Among 12 crystals of space group P-4m2, one with a density of states near the Fermi level of 0.738 states/eV per atom, within 0.030 states/eV per atom, is to be found. Candidates are calculated one by one with LAK in VASP 6.6.1.

For each candidate, the volume per atom is available from earlier calculations, as listed here.

| candidate | volume per atom (Å³) |
|---|---|
| GeSn2C | 22.8 |
| NbSiC2 | 12.7 |
| Ta5NbSb2 | 19.1 |
| La2ZnAgSb4 | 28.2 |
| TiCo3Ir3Mo | 13.3 |
| Al2AsN | 15.9 |
| SiGe2Pb | 27.3 |
| Ge3C | 17.9 |
| NiPd2RuGe2 | 15.3 |
| TaSiC2 | 12.5 |
| SiSn2C | 22.2 |
| MoSiC2 | 12.0 |

We can be guided by a trend seen before in crystals of space group P-4m2: those with a larger volume per atom mostly have a lower density of states near the Fermi level.

We start with SiSn2C. The calculation gives 0.039 states/eV per atom. Since the value is too low, we look for a smaller volume per atom. MoSiC2, at 12.0 Å³, gives 0.725 states/eV per atom. We have found the crystal we were looking for, which ends the search.